The question here is which share of Al replaced by Ga brings the maximum zone-centre vibration frequency of AlP (zinc blende) to 426.6 cm⁻¹, within 0.6 cm⁻¹. I ran PBE in the unnamed code to find it. The available runs cover 0, 25, 50, 75 and 100 % and nothing in between.

At 75 % the result is 417.3 cm⁻¹. That is too low, and one run does not tell me which way to go, so I try 25 % next. It gives 425.2 cm⁻¹.

Right direction, but not far enough. At 0 % the result is 426.6 cm⁻¹. That is close enough, so no further runs were needed.